Among 13 crystals of three elements, we seek one whose minimum direct gap equals 2.123 eV within 0.100 eV, evaluating the candidates one after another with r2SCAN in VASP 6.6.1. The calculations start from structures that had already been relaxed with PBEsol.

The table below gives the known mean atomic mass of each candidate.

```
candidate          mean atomic mass (u)
Cd3Se2S (Imm2)                       88
InAlSb2 (P3m1)                       96
NaBF4 (Cmcm)                         18
ScAl3N4 (Cm)                         23
K3AuGe4 (Pmmn)                       76
CaZnO2 (P3m1)                        34
TiGeO4 (P-3m1)                       31
GaIn2P3 (Imm2)                       65
TiSn3S8 (R-3m)                       55
Mg3ZnO4 (Pm-3m)                      25
Pb5Te4Se (I4/mmm)                   163
NaSrAs (P-62m)                       62
GaInN2 (P-4m2)                       53
```

Among crystals of three elements, a higher mean atomic mass has mostly gone with a smaller minimum direct gap in earlier results, which helped direct the search. The first calculation, for InAlSb2, yields 0.927 eV. To raise the result, we choose a crystal with a lower mean atomic mass, K3AuGe4 at 76 u, which gives 1.023 eV. This is too low, so a crystal with a lower mean atomic mass comes next: TiSn3S8, whose mean atomic mass is 55 u. It gives 0.816 eV. The result for TiSn3S8 runs against the rule of thumb and away from the target, indicating that the mean atomic mass does not fully determine it. The search proceeds. Since the result lies below the target, we turn to a crystal with a lower mean atomic mass, namely CaZnO2 (34 u), which yields 2.123 eV. This crystal therefore meets the target of 2.123 eV, which completes the search after four runs.